**Volume per atom of Si4Ge7Sn (Cm) versus biaxial strain in the (010) plane: search for a target value**

The aim is to find the biaxial strain in the (010) plane at which the volume per atom of Si4Ge7Sn (Cm) reaches 23.301 Å³, within 0.040 Å³. Calculations with PBE in GPAW are used. Only the settings -2.25, -1.5, -0.75 and 0 % are accessible to the calculations.

The first run, at -1.5 %, gives 23.030 Å³. As the value is too low and stretching a crystal usually gives it more volume, the next run uses 0 %. The result is 23.561 Å³. A straight line through the two latest results meets the target near -0.73 %, so -0.75 % is run next. It gives 23.291 Å³. The result is within tolerance, which ends the search after three runs.

Summary of all runs in order of execution:

| strain (%) | volume per atom (Å³) |
|---|---|
| -1.5 | 23.030 |
| 0 | 23.561 |
| -0.75 | 23.291 |